The question addressed by these PBE+D3(BJ) calculations in the unnamed code is at which strain along [100] under uniaxial stress the transverse strain of La2I3Cl3 (Amm2) equals −0.166 %, within a tolerance of 0.030 %. Only the settings -1.5, -0.75, +0.75 and +1.5 % were available for the runs.

Starting from −0.75 %, the first result is 0.170 %. At this point the result is too high. It is known that a crystal that is stretched in one direction usually shrinks across it. This points the search toward +1.5 %, where the value is −0.335 %. From the last two runs, a linear estimate puts the target at about +0.75 %. The closest setting available is +0.75 %, and there the result is −0.169 %. Since this falls within the tolerance, the search is finished.